Which pressure gives Sc2AlGa3N6 (Cm) a density of 5.37 g/cm³, allowing 0.02 g/cm³? The answer comes from calculations with PBE, run in VASP. Runs can only be done at 0, 1.5, 3 and 6 GPa. Nothing in between is available.

The first run, at 0 GPa, gives 5.28 g/cm³.

We know that pressure raises the density. With the value so far too low, the next setting to try is 1.5 GPa. It gives 5.37 g/cm³. That is close enough to the target of 5.37 g/cm³, so the search stops here after two runs.